Screening crystals of space group I4mm that contain oxygen for a target value of the elastic constant C13

Among 10 crystals of space group I4mm that contain oxygen, one is sought whose elastic constant C13 equals 29.5 GPa within 4.0 GPa. The candidates are calculated one after the other with PBEsol in VASP 6.6.1.

Earlier calculations give the following values of formation energy for the candidates.

```
candidate	formation energy (eV/atom)
ZrHfN2O	-2.2854
HfGeN2O	-1.2626
KNa2AgO2	-1.0225
Na2TlAgO2	-0.8371
BaCa3Sb2O	-1.6865
BaLaAlO4	-3.2002
KNa2CuO2	-1.1314
BaSr2CaSb2O	-1.6095
KNa2AuO2	-1.0903
HfTi2N2O	-2.1297
```

The choice is guided by earlier results for crystals of space group I4mm that contain oxygen: where the formation energy is higher, the elastic constant C13 mostly takes a smaller value.

For HfGeN2O, the first candidate, the calculation gives 98.0 GPa.

The result lies above the target. The next choice is therefore Na2TlAgO2, whose formation energy of -0.8371 eV/atom is higher. Its result is 29.7 GPa.

The search is thus complete: this crystal meets the requirement within the tolerance.